For Li2GaPt (F-43m), the biaxial strain in the (110) plane is varied until the strain normal to the plane reaches -1.14 % within 0.20 %. All runs use SevenNet-l3i5 in SevenNet. The set of permitted settings is limited to -3, -1.5, +1.5 and +3 %.

At -1.5 %, the first run yields 1.06 %. +3 % is chosen next because the value is too high and a crystal that is stretched in a plane usually gets thinner across it. The calculation returns -2.12 %. From the last two runs, a linear estimate places the target at about +1.6 %. At +1.5 %, the nearest setting available, the result is -1.07 %. With this result inside the tolerance, the workflow finishes after three runs.